**Crystals of space group P6/mmm screened for a target volume per atom**

This search covers 15 crystals of space group P6/mmm. The goal is a volume per atom of 17.31 Å³, within 1.00 Å³. Candidates are calculated one at a time with RPBE in VASP 6.6.1. Each candidate comes with a known mean atomic mass. Here are the values.

```
candidate  mean atomic mass (u)
HfB2                       66.7
Sc                         45.0
TiB2                       23.2
Cd                        112.4
Be                          9.0
Al                         27.0
Ti                         47.9
K                          39.1
P                          31.0
Y                          88.9
Re                        186.2
C                          12.0
Cu                         63.5
ZrB2                       37.6
CeRh3B2                    78.4
```

The choice is guided by earlier results for crystals of space group P6/mmm. In those, the mean atomic mass and the volume per atom mostly increase together. A higher mean atomic mass therefore points to a larger volume per atom.

We begin with ZrB2, which gives 10.44 Å³. We are below the target. Next is Ti, with a higher mean atomic mass of 47.9 u. Its result is 17.62 Å³. The result is close enough to the target. This crystal is the answer.